Goal: a Fermi velocity of 4.37 ×10⁵ m/s (tolerance 0.01 ×10⁵ m/s) for TiMo2 (Fmmm), by adjusting the biaxial strain in the (010) plane. Method: PBE in CP2K. Only the settings 0, +0.5, +1 and +1.5 % are open to me for calculations.

I started at 0 % and obtained 4.53 ×10⁵ m/s.

I started at the end of the available range and got a value that was too high. That leaves only the settings on one side, and I continued with +0.5 %, which gave 4.48 ×10⁵ m/s.

From a straight line through the last two runs I expected the target near +1.60 %. The run at +1.5 %, the nearest setting, gave 4.37 ×10⁵ m/s.

At +1.5 % I obtained 4.37 ×10⁵ m/s, which meets the target. In total I needed three runs.